This search goes through 10 crystals of space group I4/mmm for an elastic constant C33 of 80 GPa, within 10 GPa. SevenNet-l3i5 calculations in SevenNet treat one candidate at a time. Known values of the volume per atom, from earlier calculations:

| candidate | volume per atom (Å³) |
|---|---|
| Ni2IrSi6 | 14.12 |
| ZrPb3 | 27.47 |
| AlNi7 | 10.99 |
| Cs2CdCl2F2 | 30.87 |
| Zr5CN4 | 12.48 |
| YSc2GaN4 | 12.05 |
| Al2Co2Pt | 12.43 |
| CeGa2Ir2 | 18.53 |
| NaLi4F5 | 9.65 |
| LaPt2Si2 | 18.56 |

Earlier results for crystals of space group I4/mmm show that those with a larger volume per atom mostly have a lower elastic constant C33. This guides the choice of candidate.

First: Zr5CN4. Result: 452 GPa. That is too high, so the next candidate has a larger volume per atom: Cs2CdCl2F2, at 30.87 Å³. It gives 47 GPa. The last two results, joined by a straight line, reach the target at a volume per atom of about 29.37 Å³. Of those left, ZrPb3 (27.47 Å³) is closest. It gives 80 GPa. A match. Search finished after three runs.